The strain along [1-100] under uniaxial stress is sought at which TiMoCN (P3m1) has a volume per atom of 9.96 Å³ (tolerance 0.01 Å³). Runs are done with AM05 in SIESTA 5.4.2. The search is confined to -1, -0.5, 0, +0.5 and +1 %, since runs are possible at these settings only.

The initial calculation is made at 0 % and returns 10.02 Å³.
Status: the value is too high. It is known that stretching a crystal usually gives it more volume. Setting -0.5 % lies on the side this indicates, and its result is 9.99 Å³.
A straight line through the two latest points meets the target near -1.00 %, so -1 % is chosen. Result: 9.96 Å³.
That meets the target of 9.96 Å³ within the set tolerance, so no further runs are needed.